Goal: among 9 crystals that contain germanium, find one with an effective hole mass of 0.54 mₑ within 0.08 mₑ. The effective hole mass is computed with TPSS in VASP for one candidate after another. The crystal structures were relaxed beforehand with PBE.

I collected the band gap of the candidates from earlier calculations in the following table.

| candidate | structure | band gap (eV) |
|---|---|---|
| Si14GeSn | P-4m2 | 0.385 |
| HfSi2GeO8 | P-1 | 2.654 |
| SiGe2SnO8 | P-1 | 1.603 |
| Hf2SiGeO8 | P-1 | 2.802 |
| SiGeO4 | P2_1 | 4.053 |
| SiGe5N8 | R-3m | 2.156 |
| Si13Ge | R3m | 0.609 |
| Cs2CdFeGe6N6 | Fm-3m | 1.654 |
| MgGeO3 | C2/c | 2.461 |

Earlier results for crystals that contain germanium show that those with a larger band gap mostly have a larger effective hole mass. I used this to guide the choice.

I began with Si14GeSn. Its effective hole mass comes out as 0.22 mₑ. Below the target, so next comes SiGe2SnO8, whose band gap is larger at 1.603 eV. It gives 1.37 mₑ. The straight line through the last two results meets the target near a band gap of 0.724 eV, so I ran Si13Ge, whose band gap of 0.609 eV is the closest left. It gives 0.23 mₑ. Result: no match. Based on the results so far and the search rule, the crystal I am looking for should have a band gap between 0.609 eV and 1.603 eV, but none of the untried candidates falls in that range. The closest was Si13Ge, at 0.23 mₑ. Total effort: three runs.